## Finding the share of Ru replaced by Rh that gives Ru (fcc) a chosen lattice parameter a

This section looks for the share of Ru replaced by Rh that gives Ru (fcc) a lattice parameter a of 3.7759 Å, allowing a tolerance of 0.0006 Å. The calculations were carried out with PBEsol in the unnamed code. It should be said that runs could only be carried out at 0, 25, 50, 75 and 100 %, and no intermediate settings were considered.

A first run was made at 50 %, and the result is 3.7714 Å.
The result is too low, and a second point is needed to know which way to go. At 25 % the value is 3.7691 Å.
A straight line through the last two runs reaches the target at about 99 %. The nearest available setting is 100 %, which gives 3.7800 Å.
The last two runs, joined by a straight line, point to about 72 %. At 75 %, the closest setting to that, the value is 3.7756 Å.
As this falls within the tolerance, no further runs were needed.